### Which strain along [1-100] under uniaxial stress brings the maximum zone-centre phonon frequency without LO shift of YSc2N3 (P-3m1) to a set value?

You vary the strain along [1-100] under uniaxial stress for YSc2N3 (P-3m1) until its maximum zone-centre phonon frequency without LO shift comes to 606 cm⁻¹ within 1 cm⁻¹. The calculations run in VASP 6.6.1 with PBE. Only the settings -1.6, -0.8, 0, +0.8 and +1.6 % are available for runs.

The first run, at 0 %, gives 600 cm⁻¹.

This lies too low. To learn which way the value moves, a second run at -0.8 % follows, giving 602 cm⁻¹.

A straight line through the last two runs reaches the target at about -2.40 %. The nearest available setting is -1.6 %, which gives 606 cm⁻¹.

With this result the search is complete.